Searching crystals of space group I-4m2 for a chosen minimum direct gap

Using HSE06 in VASP 6.6.1, we calculate the minimum direct gap of 10 crystals of space group I-4m2 one at a time until one reaches 6.57 eV, within 0.20 eV. Structural relaxation had been carried out beforehand with PBE, and these structures were used without change.

For every candidate, the mean atomic mass is known in advance and is given in the following table.

```
candidate  mean atomic mass (u)
Zn2CdS3                      57
YSc2InN4                     44
CsAlH4                       27
Cd2HgTe3                    135
Ga3As2P                      65
In3Sb2P                     103
Al3Sb2P                      59
Zr2SiGeO8                    34
Ga3Sb2P                      81
Al3P2N                       26
```

Within crystals of space group I-4m2, earlier results link a higher mean atomic mass to a smaller minimum direct gap in most cases, which offers a guide for the search.

We begin with Cd2HgTe3, for which the calculation gives 0.78 eV. Being below the target, this result leads us to Zr2SiGeO8, which has a lower mean atomic mass of 34 u. The calculation returns 6.59 eV. This crystal is therefore the one being looked for, and the search stops.